**The biaxial strain in the (111) plane at which Pt (fcc) reaches a given density**

This part of the data set asks at which biaxial strain in the (111) plane the density of Pt (fcc) reaches 21.764 g/cm³, within 0.030 g/cm³. The answer comes from calculations with MEAM in LAMMPS 22 Jul 2025. Calculations exist at -1.2, 0, +1.2 and +2.4 %. Settings in between were not run.

The first run, at 0 %, gives 21.555 g/cm³. Because stretching a crystal usually lowers its density, a value that is too low tells us which side to search next. The next setting is -1.2 %, with a result of 21.753 g/cm³. The result is within the tolerance, so the search stops here.